At which pressure does CdSiAs2 (P3m1) have a Fermi velocity of 4.37 ×10⁵ m/s, within 0.03 ×10⁵ m/s? The calculations below, done with PBE+D3(BJ) in VASP 6.6.1, answer this. These values rest on structures relaxed with LDA. Runs are possible only at 0, 1, 2 and 3 GPa.

I started at 0 GPa, which gives 3.83 ×10⁵ m/s. With the first run at the limit of the range giving a value that was too low, every remaining setting lies on one side of it. Next in line was 1 GPa, which gave 4.01 ×10⁵ m/s. A linear estimate through the last two runs gives about 3.0 GPa. 3 GPa is the nearest setting there, with 4.38 ×10⁵ m/s. This meets the target of 4.37 ×10⁵ m/s within the tolerance, and the search stops after three runs.